**Transverse strain of Ta2O5 (Cmmm) as a function of strain along [010] under uniaxial stress**

We look for the strain along [010] under uniaxial stress that brings the transverse strain of Ta2O5 (Cmmm) to -0.225 %. A deviation of 0.040 % is allowed. The method is PBEsol, in VASP 6.6.1. The choice of setting is limited to -1.5, -0.75, +0.75 and +1.5 %.

Start at +1.5 %. The result is -0.428 %. The current value is too low. Physics tells us that a crystal that is stretched in one direction usually shrinks across it. This points to -0.75 %, which gives 0.212 %. The last two runs give a straight line. It reaches the target at about +0.79 %. We run at +0.75 %, the nearest setting, and get -0.214 %. This is within the tolerance. The search ends.